Which of 14 crystals of space group Cmmm has a formation energy of -1.65 eV/atom, within 0.10 eV/atom? To find out, I calculated the formation energy of the candidates one at a time with PBEsol in Quantum ESPRESSO. For each candidate, the mean nearest-neighbour distance has been calculated previously and is given in the following table.

```
candidate    mean nearest-neighbour distance (Å)
NbCrTe4                                   2.6482
K3TaSb2O9                                 2.1514
La4MgZnO8                                 2.1253
VW3O8                                     1.9539
Hf3SiO8                                   1.9136
NbMo3                                     2.6992
V4CN3                                     2.0194
ZrSi3O8                                   1.8138
NbAl                                      2.7989
VSnO4                                     1.9413
CaZnF4                                    2.0624
Al6CuPt3Ir2                               2.6210
Al4CuPt2Ir                                2.5932
MgCd3O4                                   2.2480
```

The search was guided by a trend seen in earlier results for crystals of space group Cmmm, namely that a larger mean nearest-neighbour distance mostly comes with a higher formation energy.

The first calculation, for NbMo3, gave -0.06 eV/atom. Since this exceeds the target, I turned to a crystal with a smaller mean nearest-neighbour distance, namely K3TaSb2O9 (2.1514 Å), and obtained -1.97 eV/atom. A linear estimate from the last two results gives a mean nearest-neighbour distance of about 2.2432 Å. The closest remaining candidate is MgCd3O4, with 2.2480 Å, which gave -1.44 eV/atom. I regret that the search ended without finding a crystal that meets the requirement. By the rule that guided it and by the results obtained, the mean nearest-neighbour distance of the wanted crystal should fall between 2.1514 Å and 2.2480 Å. No untried candidate lies in that interval. Of all the crystals computed, MgCd3O4 came closest, with -1.44 eV/atom.